We look for the strain along [11-20] under uniaxial stress at which the Fermi velocity of NbN (NiAs type) reaches 4.295 ×10⁵ m/s within 0.006 ×10⁵ m/s, and answer this with optB88-vdW calculations in SIESTA. Calculations are possible at -1.5, 0, +1.5 and +3 % and at no intermediate or further settings.

The first run, at 0 %, gives 4.310 ×10⁵ m/s.

The value is too high. With only one run we cannot tell the direction, so we try -1.5 % as well and obtain 4.293 ×10⁵ m/s.

The value falls within the tolerance, and the search concludes here.

The runs, interpolated, give about -1.32 % for exactly 4.295 ×10⁵ m/s.